**Finding the biaxial strain in the (0001) plane that gives MoN (NiAs type) a chosen Fermi velocity**

This section searches for the biaxial strain in the (0001) plane that brings the Fermi velocity of MoN (NiAs type) to 6.4 ×10⁵ m/s, to within 0.1 ×10⁵ m/s, using PBE calculations in Quantum ESPRESSO. Only the settings 0, +1.5, +3 and +4.5 % are available for runs.

A first run is made at +4.5 %. It gives 6.2 ×10⁵ m/s. A result below the target from the first run, made at an extreme setting, leaves only one side of the range to explore. The search therefore moves to +1.5 %, where the value is 6.7 ×10⁵ m/s. Drawing a straight line through the two latest points puts the target at roughly +3.3 %. At +3 %, the nearest available setting, the result is 6.4 ×10⁵ m/s. Since this falls within the tolerance, the search is complete after three runs.